Calculations with PBE0@PBE in GPAW 26.7.0 were run on one candidate at a time to find which of 12 crystals that contain silicon had a minimum direct gap of 7.25 eV, within 0.20 eV. All structures used here had been relaxed beforehand with PBE. The table below gives the known mean atomic mass of each candidate.

| candidate | structure | mean atomic mass (u) |
|---|---|---|
| Si3Ge3N8 | Imm2 | 29.6 |
| Ag2SiF6 | Fm-3m | 39.8 |
| Si5GeN8 | R-3m | 23.2 |
| Si2SnPbO8 | Pmmm | 42.5 |
| SiCO4 | P2_1 | 17.3 |
| ZrSi5N8 | R-3m | 24.6 |
| Si11Ge | Cm | 31.8 |
| CaSiO3 | cubic perovskite | 23.2 |
| HfSiC2 | P3m1 | 57.6 |
| Zn4SiGeSn2N8 | P1 | 44.5 |
| Mg2SiSnAs4 | C2 | 61.9 |
| HfSiO4 | F-43m | 45.1 |

For crystals that contain silicon, earlier results indicated that minimum direct gap mostly fell as mean atomic mass rose, with a higher mean atomic mass giving a smaller minimum direct gap. Candidates were chosen accordingly.

1. For the first candidate, HfSiC2, the calculated minimum direct gap was 2.65 eV.
2. The result was below the target, so the next candidate had a lower mean atomic mass. This was Si11Ge (31.8 u), which gave 1.85 eV.
3. With Si11Ge, the value went the wrong way despite the rule of thumb, so mean atomic mass was not the only factor. The search was continued. Since the last result fell short of the target, SiCO4 was tried next, as its mean atomic mass of 17.3 u was lower. It gave 9.23 eV.
4. Being too high, the value called for a crystal with a higher mean atomic mass. Si3Ge3N8, at 29.6 u, was chosen and gave 3.97 eV.
5. To bring the value up toward the target, CaSiO3 was taken next for its lower mean atomic mass of 23.2 u. The result was 7.17 eV.

Its result lay close enough to the target of 7.25 eV, so this was the crystal that was looked for.